Calculations with PBEsol, run in VASP, are used here to find the share of Ge replaced by Si that brings the volume per atom of Ge3C2 (Imm2) to 11.75 Å³ within 0.02 Å³. Runs are possible at 0, 16.7, 66.7, 83.3 and 100 %, and at no other settings.

Starting at 66.7 %, the calculation gives 12.24 Å³. That is too high, and one run does not show which way to go, so a second run is made at 83.3 %. It gives 11.82 Å³. Heading the right way but not yet there, the next calculation goes on to 100 %. It returns 11.76 Å³. Close enough: the search is complete.

All the runs mentioned so far appear in the table below, listed in the order in which they were made.

```
share replaced (%)	volume per atom (Å³)
66.7	12.24
83.3	11.82
100	11.76
```